Target formation energy of Na3CaYS4 (P-43m) via control of share of Na replaced by Cu

The question is at which share of Na replaced by Cu the formation energy of Na3CaYS4 (P-43m) equals -1.3849 eV/atom, to within 0.0300 eV/atom. It is answered by r2SCAN calculations carried out in VASP 6.6.1. Runs are available only at the following settings: 0, 33.3, 66.7 and 100 %.

At 66.7 %, the calculated value is -1.2067 eV/atom.

Since the value exceeds the target and a single point gives no slope, a run at 33.3 % follows. Result: -1.4054 eV/atom. This is within the tolerance, and the search ends.